We calculate the density of states near the Fermi level of 11 crystals of space group I-4m2 that contain nitrogen with PBEsol in GPAW 26.7.0, one candidate at a time, until one comes within 0.02 states/eV per atom of 0.55 states/eV per atom.

From earlier calculations, the mean nearest-neighbour distance of every candidate is already known:

| candidate | mean nearest-neighbour distance (Å) |
|---|---|
| Ti2Mo2CN | 2.0165 |
| Ti2Ru2CN | 2.0316 |
| AlIn2AsN2 | 2.1486 |
| ZrHf2TiN4 | 2.2151 |
| ZrSeSN2 | 2.1017 |
| Ti2W2CN | 2.0314 |
| TiSeSN2 | 2.0691 |
| Ti4CN2 | 2.0622 |
| Nb4CN2 | 2.1481 |
| HfSeSN2 | 2.1026 |
| ZrHf2TaN4 | 2.2336 |

The search draws on a trend seen in earlier results for crystals of space group I-4m2 that contain nitrogen: a larger mean nearest-neighbour distance mostly comes with a lower density of states near the Fermi level.

To begin, we calculate ZrHf2TaN4 and obtain 0.35 states/eV per atom. We need to go up, so we try AlIn2AsN2, whose mean nearest-neighbour distance of 2.1486 Å is smaller. The calculation gives 0.12 states/eV per atom. The result for AlIn2AsN2 moved away from the target, against the rule of thumb, so mean nearest-neighbour distance is clearly not the only thing that matters. Since we fell short, the next choice is Ti2Mo2CN, with a smaller mean nearest-neighbour distance of 2.0165 Å. Its result is 0.80 states/eV per atom. A straight line through the last two results puts the target at a mean nearest-neighbour distance of about 2.0651 Å. Of the candidates left, Ti4CN2 comes nearest with 2.0622 Å, and it gives 0.66 states/eV per atom. Going by a straight line through the last two points, the target should sit at a mean nearest-neighbour distance of about 2.0981 Å. The best match still available is ZrSeSN2, with 2.1017 Å. Its result is 0.53 states/eV per atom. That matches 0.55 states/eV per atom within the tolerance, so this crystal is the one, found after five runs.